The share of Ir replaced by Co at which Ga3Ir (P4_2/mnm) attains a prescribed volume per atom

The question is at which share of Ir replaced by Co the volume per atom of Ga3Ir (P4_2/mnm) reaches 15.343 Å³, within 0.100 Å³. It is answered by calculations with PBEsol in GPAW. At settings other than 0, 25, 50, 75 and 100 %, no runs could be done.

A first run is made at 50 %. It gives 16.375 Å³. As the value is too high and its dependence on the setting is not yet known, a second calculation is performed at 25 %. It yields 16.875 Å³. The step was in the wrong direction. Going to the opposite side, at 100 %, gives 15.283 Å³. With this value the tolerance is met, and the search is complete. By interpolation between the runs, the setting that gives exactly 15.343 Å³ is about 97.3 %.